## The maximum zone-centre phonon frequency without LO shift of crystals that contain tellurium and the search for a target value

Goal: a maximum zone-centre phonon frequency without LO shift of 220.56 cm⁻¹ ± 10.00 cm⁻¹ among 12 crystals that contain tellurium. Candidates are calculated one by one (PET-MAD-S 1.6+D3(BJ), UPET). The table lists the volume per atom of every candidate, as known from earlier calculations.

| candidate | structure | volume per atom (Å³) |
|---|---|---|
| Sb4Te5Se | C2/m | 31.9 |
| Ga6TeSe3S2 | Cm | 24.4 |
| Li2Al2TeSe3 | C2 | 24.2 |
| GaInTeSe | P3m1 | 29.8 |
| Al4TeSeS2 | P3m1 | 24.6 |
| Zn2BeHg2Te5 | R3m | 29.5 |
| Zn2TeS | P3m1 | 23.5 |
| In8Te2Se5S | P3m1 | 30.4 |
| WMoTeS3 | Cm | 19.7 |
| W4TeSe7 | P3m1 | 21.3 |
| In2TeSe | P3m1 | 32.2 |
| Zn2TeSe | R3m | 25.1 |

Among crystals that contain tellurium, a larger volume per atom has mostly gone with a lower maximum zone-centre phonon frequency without LO shift in earlier results, and the choice follows this. For Al4TeSeS2, tried first, the maximum zone-centre phonon frequency without LO shift comes out at 459.81 cm⁻¹. Too high. Next is In2TeSe, whose volume per atom is larger (32.2 Å³). Result: 219.24 cm⁻¹. This crystal is therefore the answer, found after two runs.